Pressure required for a given width of the top valence band of Se (P3_121)

Target: a width of the top valence band of 2.79 eV for Se (P3_121), within 0.07 eV. Variable: pressure. Method: r2SCAN in the unnamed code. The available settings are restricted to 0, 0.7, 3 and 4.5 GPa.

A first calculation at 3 GPa gives 2.40 eV.
The value is too low. With a single run the direction is unknown, so a second run follows at 0.7 GPa, giving 1.69 eV.
A straight line through the last two runs reaches the target at about 4.26 GPa. The nearest available setting is 4.5 GPa, which gives 2.75 eV.
This meets the target of 2.79 eV within the tolerance, and the search is complete after three runs.